Searching crystals of four elements for a chosen shear modulus

The task is to find which of 11 crystals of four elements comes to a shear modulus of 49 GPa, allowing 3 GPa. The candidates are calculated with PET-OMat-S in UPET 0.3.1, one at a time.

From previous calculations, the mean nearest-neighbour distance is known for all of the candidates. These values are collected in the table.

| candidate | structure | mean nearest-neighbour distance (Å) |
|---|---|---|
| TiVMnCu | P4mm | 2.526 |
| Ni2PdRu2Si10 | R3m | 2.389 |
| Nb3WMo2C3 | P3m1 | 2.156 |
| Zn2Ge2Sb3P | C2 | 2.495 |
| KSbN2O8 | R-3 | 1.557 |
| AlGa4InP6 | Cm | 2.394 |
| AlIn3BiAs3 | Amm2 | 2.661 |
| Cu2Au2SnSb | I4mm | 2.720 |
| MgCd2Te2Se | P3m1 | 2.736 |
| Al2GaIn2N5 | R3m | 1.966 |
| YSc3In2N6 | C2/m | 2.287 |

For crystals of four elements, previous calculations suggest that a larger mean nearest-neighbour distance usually goes together with a smaller value of the shear modulus. The search made use of this trend. The first calculation is for AlIn3BiAs3 and gives 22 GPa. Since the result is below the target, a crystal with a smaller mean nearest-neighbour distance is chosen next. This is Ni2PdRu2Si10, whose mean nearest-neighbour distance is 2.389 Å, and it gives 25 GPa. The value is too low. The next choice is therefore Nb3WMo2C3, which has a smaller mean nearest-neighbour distance of 2.156 Å, and its result is 116 GPa. A straight line through the two latest results points to a mean nearest-neighbour distance near 2.328 Å. The remaining candidate closest to this is YSc3In2N6 (2.287 Å). The calculation yields 109 GPa. Since no untried candidate has a mean nearest-neighbour distance between 2.287 Å and 2.389 Å, which is where the results and the search rule place the wanted crystal, the search ends without a result. Ni2PdRu2Si10 came closest, with 25 GPa.